**The strain along [010] under uniaxial stress at which Sc5InN6 (P2/m) has the wanted maximum zone-centre phonon frequency without LO shift**

I looked for the strain along [010] under uniaxial stress at which the maximum zone-centre phonon frequency without LO shift of Sc5InN6 (P2/m) hits 626.91 cm⁻¹ (tolerance 0.90 cm⁻¹), using PBE in the unnamed code. Runs are only available at -2, -1, 0, +1 and +2 %.

At +1 % the result is 618.30 cm⁻¹. That is too low, and one run doesn't tell which way to go, so I tried +2 %: 614.66 cm⁻¹. A linear estimate from the last two runs points to about -1.4 %, so I ran the nearest setting, -1 %: 627.48 cm⁻¹. This is within the tolerance, and the search is done.

All runs, in the order they were made:

```
strain (%)  max. phonon at Γ, no LO shift (cm⁻¹)
1                                         618.30
2                                         614.66
-1                                        627.48
```